## Tuning the density of Bi (R-3m) by strain along [1-100] under uniaxial stress

The aim is to find the strain along [1-100] under uniaxial stress at which the density of Bi (R-3m) reaches 10.042 g/cm³, within 0.006 g/cm³. Calculations with AM05 in VASP 6.6.1 answer this. The set of possible settings was limited to -3, -1.5, 0 and +1.5 %.

A first calculation at 0 % returns 9.983 g/cm³. The result so far is too low. It is known that stretching a crystal usually lowers its density. The next run therefore uses -1.5 %. It gives 10.010 g/cm³.

A straight line through the last two runs reaches the target at about -3.3 %. The nearest available setting is -3 %. It gives 10.044 g/cm³. This is close enough to the target value of 10.042 g/cm³. The search therefore ends.